The task was to find the strain along [001] under uniaxial stress at which the mean nearest-neighbour distance of Co2P (Pnma) reached 2.145 Å, within 0.001 Å. This was answered with calculations using PBEsol in VASP 6.6.1. Calculations were possible only at -2.25, -1.5, -0.75 and 0 %, so the search was restricted to these settings.

The first run, at 0 %, gave 2.164 Å. The next setting followed from physics: stretching a crystal usually moves its atoms apart. As the value was too high, we ran −0.75 %, which gave 2.154 Å. A straight line through the last two runs reached the target at about −1.42 %. The nearest available setting was −1.5 %, which gave 2.145 Å. The value fell within the tolerance around the target of 2.145 Å, which ended the search.

The table below lists all runs described above, in the order in which they were made.

| strain (%) | mean nearest-neighbour distance (Å) |
|---|---|
| 0 | 2.164 |
| −0.75 | 2.154 |
| −1.5 | 2.145 |